To identify which of 9 crystals of space group P6_3/m reaches a density of 7.2 g/cm³ within 0.1 g/cm³, the density is calculated candidate by candidate with PBE as implemented in GPAW 26.7.0. Known values of the mean atomic mass for the candidates are collected in the following table.

```
candidate  mean atomic mass (u)
InMo3Se3                  91.37
Si3N4                     20.04
Ge3P4                     48.83
Si3As4                    54.85
Nb3S4                     58.14
Sb3Te4                   125.10
Si3Sb4                    81.61
Nb3Te4                   112.73
Si3P4                     29.74
```

Among crystals of space group P6_3/m, a higher mean atomic mass has been found in earlier results to go mostly with a higher density, and the selection was guided accordingly. A value of 5.0 g/cm³ is found for the first candidate, Nb3S4. To raise the result, a crystal with a higher mean atomic mass is selected: Nb3Te4 (112.73 u). Its calculation yields 7.1 g/cm³. This crystal is therefore the one that was sought, and the search was concluded after two runs.